Search among films that contain nitrogen for a crystal with a set minimum direct gap

It is to be found which of 13 films that contain nitrogen reaches a minimum direct gap of 1.72 eV to within 0.07 eV. For this, PBEsol calculations in the unnamed plane-wave code are run on one candidate at a time.

The following table lists the mean nearest-neighbour distance of the candidates, taken from earlier calculations.

| candidate | crystal structure | film | mean nearest-neighbour distance (Å) |
|---|---|---|---|
| YAl4N5(100) | C2/m | 13.0 Å | 1.969 |
| Ga4Sb2AsN(11-20) | – | 8 Å, N at the surface | 2.229 |
| Sc2InN3(10-10) | P-3m1 | 11.2 Å | 2.118 |
| Zn2GaNO2(100) | Cmc2_1 | 4.8 Å | 1.897 |
| Li5NCl2(11-20) | R-3m | 3.6 Å | 2.043 |
| Ba2ZnAsN(010) | P2_1/m | 8.3 Å | 2.233 |
| GaAlN2(11-20) | R3m | 9.4 Å | 1.863 |
| YScN2(010) | C2/m | 8.3 Å | 2.175 |
| In6PN5(10-10) | P31m | 10.9 Å | 2.148 |
| GeSn2N4(010) | P2_1/m | 6.6 Å | 1.888 |
| Sr2NF(001) | – | 13 Å, F at the surface | 2.535 |
| MgSiN2(11-20) | P3m1 | 7.7 Å | 1.770 |
| MgCN2(11-20) | P6_3/mmc | 8.1 Å | 1.449 |

Earlier results for films that contain nitrogen show that those with a larger mean nearest-neighbour distance mostly have a smaller minimum direct gap. This trend is used to guide the choice of candidates. A first calculation was made for Ba2ZnAsN(010), giving 0.81 eV. To bring the result up, a candidate with a smaller mean nearest-neighbour distance is needed. The next calculation is for YAl4N5(100), with a mean nearest-neighbour distance of 1.969 Å, and gives 0.67 eV. Contrary to the rule of thumb, YAl4N5(100) gave a value further from the target, which shows that the mean nearest-neighbour distance does not decide the matter alone. The search was then continued. Since the result was too low, MgSiN2(11-20) was chosen next for its smaller mean nearest-neighbour distance of 1.770 Å. A value of 1.72 eV was obtained. With this result, the crystal sought is identified, and the search is stopped.